## WMo3SeS7 (P3m1): setting the density by strain along [1-100] under uniaxial stress

Target: a density of 6.161 g/cm³ for WMo3SeS7 (P3m1), within 0.009 g/cm³. The setting varied is strain along [1-100] under uniaxial stress, and each run uses PBE+D3(BJ) in VASP. No settings other than -4.5, -3, -1.5 and 0 % are available for calculation.

First run: 6.098 g/cm³ at 0 %.

The value so far is too low. Since stretching a crystal usually lowers its density, the next setting is -1.5 %, which gives 6.157 g/cm³.

That meets the target of 6.161 g/cm³ within the tolerance, and the search stops after two runs.